### Search over biaxial strain in the (11-20) plane for a chosen density of Mg3HgSe2S2 (P3m1)

The aim was to find the biaxial strain in the (11-20) plane at which the density of Mg3HgSe2S2 (P3m1) reached 4.17 g/cm³, within 0.01 g/cm³. This was determined by calculations with LDA in SIESTA 5.4.2. The runs were restricted to the following settings: -3, -2, -1 and 0 %.

A first calculation at 0 % yielded 4.14 g/cm³. -1 % was tried next and gave 4.17 g/cm³. It had been chosen because the value was too low and because stretching a crystal usually lowers its density. With this value inside the tolerance, the search was complete after two runs.